For Hf2SnPbO6 (P4/mmm), the pressure is to be found at which the volume per atom comes to 13.581 Å³ ± 0.030 Å³. Each setting is calculated with PET-OMAD-S in UPET. We can perform runs at 0, 3, 6 and 9 GPa, but at no other settings.

Starting at 0 GPa, the result is 13.801 Å³. The present result is too high, and pressure lowers the volume per atom. This points to 3 GPa as the next setting. There the value comes out at 13.575 Å³. The result lies close enough to the target of 13.581 Å³, and the search stops after two runs.